Calculations with HSE06@PBE in GPAW are used to find a suitable biaxial strain in its plane for SnSeS (single layer). The target is a minimum direct gap of 1.769 eV. The tolerance is 0.006 eV. Before these calculations, the structures had been relaxed with PBEsol. Only the settings 0, +1, +2 and +3 % are available for runs.

The search starts at 0 %. The result is 1.686 eV.

An extreme setting was used first. Its result is too low. This leaves the settings on one side only. The workflow selects +2 % from them and obtains 1.768 eV.

The target of 1.769 eV is reached within the tolerance. The search stops after two runs.